At which biaxial strain in the (0001) plane does the maximum zone-centre phonon frequency without LO shift of ScInN2 (P3m1) reach 594.40 cm⁻¹, within 2.00 cm⁻¹? This was determined by revPBE+D3(BJ)-ATM calculations in the unnamed plane-wave code. The setting may take the values -3, -2, -1 and 0 % and no others.

The value obtained at 0 %, the starting point, is 564.94 cm⁻¹. The value from the first run, taken at an end of the range, was too low. Since the search cannot go further in that direction, it proceeds to −2 %, where the value is 584.75 cm⁻¹.

From a linear estimate based on the last two runs, about −3.0 % is expected to give the target. The calculation is therefore run at −3 % and returns 594.95 cm⁻¹. This agrees with the target of 594.40 cm⁻¹ within the tolerance, and the search ends after three runs.